This search looks for an effective electron mass of 1.211 mₑ, within 0.060 mₑ, among 11 crystals that contain palladium. Each candidate is calculated in turn with PBEsol in GPAW.

Previous calculations provide the band gap for all candidates. The table below collects them.

| candidate | band gap (eV) |
|---|---|
| Cs4PdPtC4 (P-3m1) | 1.391 |
| NaPdPSe4 (I4/mcm) | 0.717 |
| Rb2Pd3Te4 (Fddd) | 0.406 |
| Ti4PdPt3Sn4 (P-43m) | 0.739 |
| Rb2PdF6 (Fm-3m) | 2.245 |
| PdAs2 (C2/c) | 0.335 |
| HfPdGe (half-Heusler) | 0.595 |
| Na2PdBr3Cl (Amm2) | 0.731 |
| CaPdF4 (I4/mcm) | 0.978 |
| Ti4PdPt3SiSn3 (R3m) | 0.760 |
| K2PdF6 (Fm-3m) | 2.164 |

Earlier results for crystals that contain palladium show that a larger band gap mostly goes with a larger effective electron mass. This trend guides the choice of candidates.

Our first candidate, CaPdF4, yields 1.638 mₑ.

This exceeds the target. The next candidate has a smaller band gap. We choose HfPdGe, with 0.595 eV, which yields 0.631 mₑ.

By a linear estimate, the target corresponds to a band gap of about 0.816 eV. Ti4PdPt3SiSn3, at 0.760 eV, is the nearest remaining choice. It yields 1.317 mₑ.

The value lies above the target, so we move to a smaller band gap. NaPdPSe4 has 0.717 eV and gives 0.402 mₑ.

This falls short of the target. The next candidate has a larger band gap. We choose Ti4PdPt3Sn4, with 0.739 eV, which yields 1.211 mₑ.

With this result inside the tolerance, the search identifies this crystal and stops.